Using r2SCAN in VASP 6.6.1, we calculated the minimum direct gap of one candidate at a time, looking among 13 crystals of space group I-4m2 for a value of 0.81 eV within 0.06 eV. The table below lists the formation energy of each candidate, taken from earlier calculations.

| candidate | formation energy (eV/atom) |
|---|---|
| B7P2N5 | -0.67 |
| Al3AsP2 | -0.70 |
| CaMgHN | -0.74 |
| ScNbSi2O8 | -3.19 |
| Al3Ga2In2As7 | -0.50 |
| Si5Ge | 0.01 |
| B7As2N5 | -0.39 |
| ZnCd4Se5 | -0.76 |
| AlIn2As3 | -0.46 |
| Mg3Hg2S5 | -1.06 |
| Be2Cd3TeS4 | -0.76 |
| ZnCd2Se2S | -0.79 |
| Al2InSb3 | -0.24 |

The choice was guided by earlier results for crystals of space group I-4m2: among them, a higher formation energy mostly came with a smaller minimum direct gap. A first run was made for Mg3Hg2S5, giving 1.37 eV. Since the last result was too high, a candidate with a higher formation energy was taken. For Al3Ga2In2As7 (-0.50 eV/atom), 1.24 eV was obtained. Being too high, the result led to the choice of Si5Ge, a crystal with a higher formation energy of 0.01 eV/atom, which yielded 0.79 eV. This crystal fell within the tolerance, so the search was complete after three runs.